### Determination of the pressure at which YGaN2 (P-4m2) attains a given volume per atom

Calculations with PET-MAD-S 1.6 in UPET 0.3.1 are used to determine the pressure at which the volume per atom of YGaN2 (P-4m2) equals 13.887 Å³, within 0.040 Å³. Calculations can be carried out at the following settings only: 0, 2.5, 5 and 7.5 GPa.

The search is begun at 0 GPa, where 14.561 Å³ is found.
It is known that pressure lowers the volume per atom. With the current value too high, the setting is therefore moved to 2.5 GPa, and 14.311 Å³ is obtained.
If the last two points are joined by a straight line, the target is met at roughly 6.7 GPa. At 7.5 GPa, the nearest setting that can be used, the result is 13.860 Å³.
Since this lies within the tolerance, no further run is needed.